**Data for Sc2Al2InN5 (R-3m): volume per atom against biaxial strain in the (0001) plane**

For Sc2Al2InN5 (R-3m), the biaxial strain in the (0001) plane is to be found at which the volume per atom equals 11.1 Å³ to within 0.1 Å³. The question is answered by calculations with PBEsol, using VASP 6.6.1. No settings other than 0, +1.5, +3 and +4.5 % were considered in the calculations.

The first run, at 0 %, gives 10.3 Å³.

The next run used +1.5 %, which gave 10.6 Å³. This setting was chosen on the side indicated by physics, since stretching a crystal usually gives it more volume and the preceding value was too low.

The target is estimated at about +4.0 % by a straight line through the two latest runs. The nearest setting that can be used is +4.5 %, and it gives 11.1 Å³.

The target 11.1 Å³ is thereby reached within the tolerance, and no further runs were made.

The runs are summarized in the following table in the order in which they were made.

| strain (%) | volume per atom (Å³) |
|---|---|
| 0 | 10.3 |
| 1.5 | 10.6 |
| 4.5 | 11.1 |